We searched for the biaxial strain in the (001) plane that gave NbO2 (I4_1/amd) a density of 5.797 g/cm³, within 0.030 g/cm³. The calculations used PBEsol in Quantum ESPRESSO. We could run the calculations at -3, -1.5, 0, +1.5 and +3 % and at no other settings.

A first run at 0 % came out at 5.939 g/cm³. So far the result was too high. It is known that stretching a crystal usually lowers its density. That pointed to +3 % as the next setting. The run gave 5.651 g/cm³.

Fitting a straight line to the last two points gave about +1.5 %. At +1.5 %, the nearest available setting, the value was 5.792 g/cm³. This was within the tolerance. The search stopped.